### Adjusting biaxial strain in the (0001) plane to set the maximum zone-centre phonon frequency without LO shift of GaInTeSe (R3m)

Target: a maximum zone-centre phonon frequency without LO shift of 247.80 cm⁻¹ (tolerance 1.00 cm⁻¹) for GaInTeSe (R3m), adjusted through the biaxial strain in the (0001) plane. Method: LDA, CP2K 2026.2. The computed settings are restricted to -3, -1.5, 0, +1.5 and +3 %.

A first run was made at 0 %. It gives 258.44 cm⁻¹.

Too high. With only one run, the direction is unknown, so +1.5 % was tried next. The result is 253.11 cm⁻¹.

Drawing a straight line through the last two points places the target at about +3.0 %. The run at +3 %, the nearest available setting, gives 247.63 cm⁻¹.

This meets the target within the tolerance, so the search terminates.

All runs are summarized in the table below, in the sequence in which they were carried out.

\begin{tabular}{lr}
\hline
strain (\%) & max. phonon at Γ, no LO shift (cm⁻¹) \\
\hline
0 & 258.44 \\
1.5 & 253.11 \\
3 & 247.63 \\
\hline
\end{tabular}